The question here is at which share of N replaced by S the lattice parameter a of GaInN2 (Pmn2_1) reaches 3.554 Å, within 0.008 Å. Calculations with PBE in VASP 6.6.1 are used to answer it. Only the settings 0, 6.25, 12.5 and 25 % were available for the runs.

At 0 %, the first run yields 3.387 Å. Because the opening run already used the outermost setting and came out too low, the search could move in one direction only. The next run used 12.5 %, with the result 3.492 Å. Linear estimation from the last two runs gives about 19.9 %. Of the available settings, 25 % lies nearest, and it yields 3.556 Å. Since this result is close enough to the target of 3.554 Å, the search ends.